**Which biaxial strain in the (0001) plane gives MoB2 (R-3m) the wanted Drude plasma energy**

Target: a Drude plasma energy of 6.210 eV for MoB2 (R-3m), within 0.008 eV. The biaxial strain in the (0001) plane is varied. Runs use r2SCAN in the unnamed plane-wave code. Runs are available only at 0, +0.5, +1 and +1.5 %.

The search starts at 0 %. The result is 6.283 eV. The first run used the setting at the end of the range, and its value was too high. Only settings on one side remain. The next run uses +1 % and gives 6.150 eV. The last two runs, joined by a straight line, point to about +0.55 %. The closest available setting is +0.5 %, which gives 6.215 eV. This meets the target of 6.210 eV. No further runs.